# Searching crystals that contain mercury for a target minimum direct gap

The search covers 11 crystals that contain mercury and seeks a minimum direct gap of 1.7 eV, within 0.1 eV. The minimum direct gap of each candidate is calculated separately with LDA in Quantum ESPRESSO 7.5.

For each candidate, the volume per atom is known from earlier calculations and is given below.

```
candidate  structure  volume per atom (Å³)
KHgAs3O6          R3                  18.4
BeHgS2           R3m                  18.7
ZnHgF4          Cmmm                  13.4
ZnHgS2           R3m                  21.4
ZnCdHgS3        P3m1                  22.3
HgTe          P3_121                  28.6
HgAl2Se4         I-4                  24.4
Cd4HgSeS4      I-4m2                  24.5
Mg4HgO5         Immm                  10.2
Mg4CdHgO6       P2/m                  10.4
HgH2          rutile                  13.5
```

For crystals that contain mercury, earlier results indicate that the volume per atom and the minimum direct gap mostly move in opposite directions: a larger volume per atom tends to accompany a smaller value of minimum direct gap. The choice of candidates follows this.

For BeHgS2, the first candidate, the calculation gives 0.8 eV. The result lies below the target. The search therefore moves to Mg4HgO5, whose volume per atom is smaller at 10.2 Å³, and obtains 1.7 eV. This crystal matches the target 1.7 eV, so the search stops here after two runs.